### Finding the biaxial strain in the (0001) plane at which Fe3Ni3Pt (R3m) reaches the wanted density

At which biaxial strain in the (0001) plane does the density of Fe3Ni3Pt (R3m) come to 10.250 g/cm³, within 0.040 g/cm³? We answer this with PET-OMat-S calculations in UPET 0.3.1. At present, runs can be done only at -2.4, -1.2, 0, +1.2 and +2.4 %.

Run 1 at 0 % gives 10.532 g/cm³. So far the result is too high, and stretching a crystal usually lowers its density. The search therefore moves to +1.2 %, giving 10.389 g/cm³. A straight line through the last two results meets the target at about +2.4 %, so we run at the nearest available setting, +2.4 %, and get 10.252 g/cm³. The result meets the target of 10.250 g/cm³ within tolerance, and the search is complete.